The question here is at which strain along [100] under uniaxial stress the volume per atom of Si3Ge5Sn2 (C2) reaches 24.468 Å³, within 0.020 Å³. Calculations with PET-OMat-S in UPET answer it. Keep in mind that we can only run the calculations at -3, -2, -1 and 0 %, so the answer has to be one of those settings.

A first run at 0 % gives 24.723 Å³.

The current result is too high, and stretching a crystal usually gives it more volume. Putting those two together, the next setting to try was -2 %. It gave 24.462 Å³.

This result is within the tolerance, which ends the search.